Search over strain along [001] under uniaxial stress for a target volume per atom of PtSn4 (Ccce)

The target is a volume per atom of 23.671 Å³ for PtSn4 (Ccce), with a tolerance of 0.030 Å³. The setting varied is strain along [001] under uniaxial stress, and each point is calculated with r2SCAN in the unnamed code. No settings other than -3, -1.5, 0, +1.5 and +3 % can be run.

We start at 0 % and obtain 23.911 Å³. The current value is too high. It is known that stretching a crystal usually gives it more volume. Accordingly, -1.5 % comes next and yields 23.767 Å³. The last two runs, joined by a straight line, point to about -2.5 %. At -3 %, the nearest setting available, the result is 23.664 Å³. With the result this close to 23.671 Å³, within the tolerance, no further runs are needed. The search took three runs.